Which of 11 films that contain silicon has an ionisation energy of 6.18 eV, within 0.10 eV? To find out, we calculate the ionisation energy for one candidate after another with PBEsol in Quantum ESPRESSO.

Below is the band gap of every candidate as obtained in earlier calculations.

\begin{tabular}{lrrr}
\hline
candidate & crystal structure & film & band gap (eV) \\
\hline
Si3H(111) & – & 10 Å, H-capped, H at the surface & 1.01 \\
SrSiN2(010) & P2\_1/c & 3.6 Å & 1.53 \\
ZnSiO3(001) & C2/m & 11.0 Å & 2.92 \\
SrAl2Si2(11-20) & P-3m1 & 4.2 Å & 0.67 \\
GeSiC2(11-20) & R3m & 4.7 Å, H-capped & 2.70 \\
Si4C(100) & I-4m2 & 3.5 Å & 0.19 \\
ZnSiCS(11-20) & R3m & 9.9 Å & 1.02 \\
Si3F(0001) & – & 10 Å, H-capped, F at the surface & 0.55 \\
Si3GeSn2(010) & Imm2 & 8.3 Å, H-capped & 0.64 \\
CsKSiF6(110) & F-43m & 12.1 Å & 6.68 \\
Zr3Si3N6Cl2F4(010) & – & 7 Å, Cl at the surface & 2.75 \\
\hline
\end{tabular}

Among films that contain silicon, a larger band gap has mostly gone together with a higher ionisation energy in earlier results. We use this to choose the next candidate.

For SrSiN2(010), the first candidate, the calculation yields 3.26 eV. Because the result is too low, we choose CsKSiF6(110) next, whose band gap of 6.68 eV is larger. Its value is 7.85 eV. The target lies below this value. The next crystal should have a smaller band gap, and ZnSiO3(001), at 2.92 eV, is chosen. Its result is 7.65 eV. Because the result is too high, we choose GeSiC2(11-20) next, whose band gap of 2.70 eV is smaller. Its value is 4.98 eV. Below target. A candidate with a larger band gap is taken: Zr3Si3N6Cl2F4(010), band gap = 2.75 eV, giving 5.91 eV. The search ends here without a match. Going by the results so far and the rule that guided the search, the crystal we are after should have a band gap between 2.75 eV and 2.92 eV, but none of the candidates we have not yet tried falls in that range. The closest result came from Zr3Si3N6Cl2F4(010), at 5.91 eV.